### A crystal with the wanted ionisation energy among films with (110) faces that contain arsenic

Which of the 12 films with (110) faces that contain arsenic has an ionisation energy of 4.609 eV, give or take 0.100 eV? I checked one candidate at a time with PBE calculations in VASP 6.6.1. The table below collects the band gap of the candidates from earlier calculations.

| candidate | crystal structure | film | band gap (eV) |
|---|---|---|---|
| Li3As(110) | Fm-3m | 6.5 Å | 0.7 |
| Mg2As2O7(110) | C2/m | 10.4 Å | 3.3 |
| Al5As3P2(110) | – | 10 Å, P at the surface | 0.8 |
| GaAs(110) | zinc blende | 10.2 Å | 0.8 |
| ScAsO4(110) | I4_1/amd | 4.8 Å | 3.2 |
| Al3SbAs2(110) | – | 12 Å, Sb at the surface | 0.5 |
| NaAlAsI(110) | Fmmm | 11.7 Å | 0.6 |
| In3As2P(110) | – | 13 Å, P at the surface | 0.5 |
| AlAs(110) | zinc blende | 22.3 Å | 1.0 |
| Ge6As2N4O3(110) | – | 9 Å, As at the surface | 0.4 |
| In2AsP(110) | I-42d | 8.6 Å | 1.0 |
| TlAs(110) | zinc blende | 9.0 Å | 0.3 |

For films with (110) faces that contain arsenic, previous results suggest that the band gap and the ionisation energy mostly rise together. Candidates with a larger band gap should therefore have a higher ionisation energy, and I chose on that basis. Starting with GaAs(110), I got an ionisation energy of 4.914 eV. The value was above the target. Going to a smaller band gap meant Al3SbAs2(110), at 0.5 eV, which gave 4.747 eV. Going by a straight line through the last two results, a band gap of about 0.3 eV should hit the target. That made TlAs(110), with 0.3 eV, the next choice, and it gave 4.674 eV. Since this is within the tolerance, this crystal is the answer, found after three runs.